Runs with PBE in CP2K 2026.2 were carried out on In2SbP (P3m1) to find the thickness of a film with (11-20) faces that gives an ionisation energy of 4.70 eV, within 0.04 eV. Only the settings 4.4, 8.9, 13.3 and 17.8 Å are available for the runs.

A first run was made at 4.4 Å, giving 5.32 eV. As the value from the first run, made at the edge of the available settings, was too high, only settings on one side are left to be considered. The run with 13.3 Å gives 4.71 eV. The result lies within the tolerance of the target, and no further runs are made. In total, two runs were required.